## Thickness of a film with (11-20) faces required for a target ionisation energy in Na2BrCl (R-3m)

We want to find the thickness of a film with (11-20) faces that brings the ionisation energy of Na2BrCl (R-3m) to 6.107 eV, within 0.010 eV. The ionisation energy is calculated with PBE+D4, using CP2K. Before these calculations, the structures were relaxed with LDA. Only the settings 4, 8, 11.9 and 15.9 Å can be used for the calculations.

At 11.9 Å, the first calculation gives 6.051 eV. Since the result is too low and the direction is not known from a single run, we try 15.9 Å. This gives 6.032 eV. The value moved away from the target, so the search continues on the other side, at 8 Å. It gives 6.106 eV. This meets the tolerance, and no further runs are needed.